Sought here is the share of Hf replaced by Zr that gives Hf2VRe3 (P6_3/mmc) a density of states near the Fermi level of 0.809 states/eV per atom within 0.004 states/eV per atom. The values come from TPSS in VASP 6.6.1. Geometries come from an earlier relaxation with PBE. Sampling is restricted to 0, 25, 50, 75 and 100 %, with nothing in between.

With 100 % as the starting point, the value is 0.819 states/eV per atom. With the first run at a limit of the range and its value too high, the remaining choices all lie on one side. The run at 50 % yields 0.775 states/eV per atom. With the target between the values at 50 % and 100 %, the next run at 75 % gives 0.797 states/eV per atom. Closest to the target of 0.809 states/eV per atom is 100 %, at 0.819 states/eV per atom, but it still lies outside the tolerance, as does the other neighbouring setting. The two settings, 75 % and 100 %, bracket the target. A straight line between their results meets it at about 89 %.